There are 12 crystals that contain phosphorus to choose from, and the goal is a mean nearest-neighbour distance of 2.0437 Å within 0.0200 Å. Candidates are calculated in turn with GFN1-xTB in tblite. The mean atomic mass is already known for every candidate and is listed below.

| candidate | mean atomic mass (u) |
|---|---|
| AlIn3As3P (P3m1) | 78 |
| BP (WC type) | 21 |
| AlGa4As3P2 (I-4m2) | 59 |
| Al2Ga2AsP3 (Pm) | 45 |
| AlGa3In4As2P6 (Pm) | 64 |
| In5SbAs3P (R3m) | 95 |
| AlGaAsP3 (P3m1) | 44 |
| Al2AsP (Cc) | 40 |
| Al6SbAsP4 (Cm) | 40 |
| Al2GaInP4 (Pm) | 45 |
| AlB5P3N3 (C2) | 18 |
| In6As5P (Cm) | 91 |

In earlier results for crystals that contain phosphorus, the mean atomic mass and the mean nearest-neighbour distance mostly rise together. A higher mean atomic mass therefore points to a larger mean nearest-neighbour distance, and that guides the choice.

The search begins with In5SbAs3P, which gives 2.6336 Å.

That is too high, so the next pick has a lower mean atomic mass: Al2AsP, with 40 u. It gives 2.3840 Å.

The last result lies above the target. Going to a lower mean atomic mass, the choice is AlB5P3N3 with 18 u, giving 1.6141 Å.

A straight line through the last two results puts the target at a mean atomic mass of about 30 u. Of the remaining candidates, BP comes closest with 21 u, and it gives 2.2340 Å.

The closest we got was 2.2340 Å for BP. Based on the computed values and the rule the search followed, the mean atomic mass we are looking for should lie between 18 u and 21 u. There is no untried candidate in that range, so the search stops here.